# Finding the pressure that gives Co4Ni3Cu (Pmmm) the wanted volume per atom

The question here is at which pressure the volume per atom of Co4Ni3Cu (Pmmm) reaches 10.081 Å³, within 0.010 Å³. Calculations with LDA in the unnamed plane-wave code are used to answer it. Only the settings 0, 2, 4 and 6 GPa can be used for the calculations.

At 6 GPa, the first calculation gives 9.924 Å³. With the result too low, the choice of the next setting follows from the fact that pressure lowers the volume per atom. Running 4 GPa gives 9.998 Å³.

The straight line through the last two points crosses the target at about 1.8 GPa. Running at 2 GPa, the closest available setting, gives 10.075 Å³. That result is close enough to 10.081 Å³, and the search stops.